Which pressure gives HfTiN2 (Pmmn) a lattice parameter a of 3.0035 Å, within 0.0010 Å? We answer this with PET-MAD-S 1.6 calculations in UPET 0.3.1. We treat the settings as a discrete list: 0, 1.5, 3 and 4.5 GPa. A run at any value outside this list is not possible.

The first run, at 0 GPa, gives 3.0071 Å. The value so far is too high. Since pressure usually shortens the lattice parameters, we move to 1.5 GPa, which gives 2.9996 Å. The search ends without a match. Between the neighbouring settings 0 GPa and 1.5 GPa the result crosses 3.0035 Å, yet both miss the tolerance. 0 GPa gives the nearest value, 3.0071 Å, and the crossing lies at about 0.7 GPa by linear interpolation.